We have 12 crystals that contain phosphorus and want one with an effective electron mass of 0.615 mₑ, allowing 0.020 mₑ. Calculations with r2SCAN+rVV10 in VASP are made for one candidate at a time. We did not relax the structures with the same method: that step had already been done with PBE. Below is the band gap of each candidate, taken from earlier calculations.

| candidate | band gap (eV) |
|---|---|
| BaNa2MgPNO8 (P3) | 5.0 |
| YMg2PO6 (Cc) | 4.2 |
| In8As3P5 (Pm) | 0.5 |
| Al6Sb3AsP2 (Cm) | 0.8 |
| NaAgBi2P4Se12 (P1) | 2.0 |
| Al3GaB2As5P (Cm) | 0.5 |
| Ga8As3P5 (Pm) | 1.3 |
| Al6Sb3As2P (Cm) | 0.8 |
| AlGa3P4 (R3m) | 1.8 |
| B2PN (P3m1) | 0.6 |
| Al6AsP5 (P3m1) | 1.9 |
| AlGa2P2N (Imm2) | 0.7 |

Earlier results for crystals that contain phosphorus show that those with a larger band gap mostly have a larger effective electron mass. We use this to guide the choice.

Starting with Ga8As3P5, we obtain 0.170 mₑ. The value lies below the target. Moving to a larger band gap, we calculate YMg2PO6, whose band gap is 4.2 eV, and get 0.448 mₑ. The result is below the target. We therefore try BaNa2MgPNO8, with a larger band gap of 5.0 eV, and obtain 0.622 mₑ. This is the crystal we were looking for, and the search ends here after three runs.